This record addresses the following question: which of 11 crystals that contain tellurium has a transverse speed of sound of 2.4 km/s, within 0.1 km/s? The transverse speed of sound is calculated for one candidate at a time with PBEsol in GPAW 26.7.0.

The mean atomic mass, known for all candidates, is given in the table below.

| candidate | structure | mean atomic mass (u) |
|---|---|---|
| MgTe | rock salt | 75.95 |
| ZnSn3Te4 | Pm-3m | 116.49 |
| Hg4Te3Se | P-4m2 | 158.02 |
| CaAgTeF | P4/nmm | 73.64 |
| MgZn2BeTe4 | P3m1 | 84.31 |
| Ca4TeSe3 | Pm-3m | 65.60 |
| GaAuTe2 | I-42d | 130.47 |
| BaTeS2 | P-42_1m | 82.26 |
| HgTe | NiAs type | 164.09 |
| Mg3Ag2Te4 | P-43m | 88.78 |
| GeSnTeSe | Pmm2 | 99.48 |

Among crystals that contain tellurium, a higher mean atomic mass has mostly gone with a lower transverse speed of sound in earlier results, and the search uses this as a guide. HgTe is taken first. Its transverse speed of sound comes out as 1.1 km/s. This result is too low. A crystal with a lower mean atomic mass is therefore next. This is BaTeS2, with a mean atomic mass of 82.26 u. It gives 2.4 km/s. This value lies within the tolerance, which identifies the crystal sought. The search stops after two runs.